Finding the biaxial strain in the (0001) plane that gives ZrTi3N4 (R-3m) a chosen mean nearest-neighbour distance

At which biaxial strain in the (0001) plane does the mean nearest-neighbour distance of ZrTi3N4 (R-3m) reach 2.1725 Å within 0.0020 Å? Determined by calculations with PET-OMat-S in UPET. Only the settings -1.5, 0, +1.5 and +3 % are available for runs.

At 0 % the value is 2.1581 Å.

+3 % comes next, because the value is too low and stretching a crystal usually moves its atoms apart. It yields 2.1868 Å.

A straight line through the last two results points to about +1.5 %. The nearest setting, +1.5 %, gives 2.1726 Å.

The search is complete after three runs, as this result lies within tolerance.

Each run above, listed in sequence:

```
strain (%)  mean nearest-neighbour distance (Å)
0                                        2.1581
3                                        2.1868
1.5                                      2.1726
```